## Pressure as a control on the lattice parameter c of Al2PN (P3m1)

I now ask what pressure brings the lattice parameter c of Al2PN (P3m1) to 11.215 Å, allowing a tolerance of 0.010 Å. To find out, I carried out a series of PET-OMAD-S+D3(BJ) calculations in UPET 0.3.1. Calculations are available only at the following settings: 0, 5, 10, 15 and 20 GPa.

I started the search at 0 GPa, where the value comes out as 11.461 Å. The value so far is too high. Since pressure usually shortens the lattice parameters, I move to 5 GPa, which gives 11.364 Å.

A linear estimate from the last two results places the target near 12.7 GPa. I therefore ran at 15 GPa, the closest setting available, which gives 11.237 Å. The direction was right, the distance too small. Going on to 20 GPa, I find 11.209 Å. That is close enough to 11.215 Å, and the search is complete.